For Pt (fcc), the question is which biaxial strain in the (001) plane yields a Fermi velocity of 4.335 ×10⁵ m/s, within 0.004 ×10⁵ m/s. The answer is sought through PBEsol calculations performed with GPAW 26.7.0. Calculations are available only at the following settings: -0.8, 0, +0.8 and +1.6 %.

At +0.8 %, the initial calculation yields 4.280 ×10⁵ m/s. Since the value is too low and the direction is not yet known, 0 % is tried next. The result is 4.323 ×10⁵ m/s. The change was in the right direction but insufficient. Continuing to -0.8 % yields 4.333 ×10⁵ m/s. The target is thereby reached within the tolerance, which ends the search after a total of three runs.

The complete record of runs, in the order in which they were made, is as follows.

| strain (%) | mean Fermi velocity (×10⁵ m/s) |
|---|---|
| 0.8 | 4.280 |
| 0 | 4.323 |
| -0.8 | 4.333 |